The task: find among 12 crystals of space group Pm one whose minimum direct gap is 1.53 eV, within 0.05 eV. I worked through the candidates one at a time with rev-vdW-DF2 in VASP.

The table below lists the volume per atom for every candidate, taken from earlier calculations.

```
candidate     volume per atom (Å³)
Ge3PbTe4                      29.5
WMoSeS3                       18.5
Hf2Se3S                       24.2
Mo4TeSe3S4                    19.7
SnPb3Te2Se2                   31.9
Ge3PbSe4                      24.9
Ge4Te3S                       26.3
GeSnSe2S2                     23.0
Ge2Sn2TeSeS2                  25.9
W2Mo2Te5S3                    22.5
W3MoSeS7                      18.3
Ge3PbS4                       22.2
```

In earlier results for crystals of space group Pm, a larger volume per atom is mostly paired with a smaller minimum direct gap. I used that pattern to decide which candidate to try.

The first candidate is GeSnSe2S2, and its minimum direct gap comes out as 0.28 eV. The value is too low, so the next candidate has a smaller volume per atom: W3MoSeS7, at 18.3 Å³, giving 1.53 eV. This is the crystal I was looking for, and the search ends after two runs.